### Matching a required minimum direct gap within a set of crystals that contain selenium

This search looked for a crystal among 10 crystals that contain selenium whose minimum direct gap was 0.84 eV to within 0.03 eV. Each candidate was calculated separately with rev-vdW-DF2 in VASP.

For each candidate, mean nearest-neighbour distance was available from earlier calculations and is shown here.

\begin{tabular}{lr}
\hline
candidate & mean nearest-neighbour distance (Å) \\
\hline
Sn2TeSe (C2/m) & 2.8473 \\
Ge4SeS3 (Pm) & 2.4718 \\
PtSnSe2S2 (P2/m) & 2.4956 \\
Zr3Hf2Se3S7 (P3m1) & 2.5823 \\
WMoSe4 (P-6m2) & 2.5427 \\
CdSnTeSe (Pmn2\_1) & 2.7946 \\
Ga2SeS (P-6m2) & 2.4149 \\
WMoSe3S (Pm) & 2.4773 \\
WMo3Se7S (P3m1) & 2.5205 \\
BeSe (NiAs type) & 2.4573 \\
\hline
\end{tabular}

In earlier results for crystals that contain selenium, a smaller minimum direct gap was mostly found where the mean nearest-neighbour distance was larger. This trend guided the search. Starting with WMoSe4, the result was 1.29 eV. The value was too high. The search moved to a larger mean nearest-neighbour distance with Zr3Hf2Se3S7 (2.5823 Å), which gave 0.95 eV. Being too high, the value called for a crystal with a larger mean nearest-neighbour distance. CdSnTeSe, at 2.7946 Å, was chosen and gave 0.75 eV. The search ended without a match. Based on the results so far and the rule that guided the search, the wanted crystal was expected to have a mean nearest-neighbour distance between 2.5823 Å and 2.7946 Å, but none of the untried candidates fell in that range. The closest result was that of CdSnTeSe, at 0.75 eV.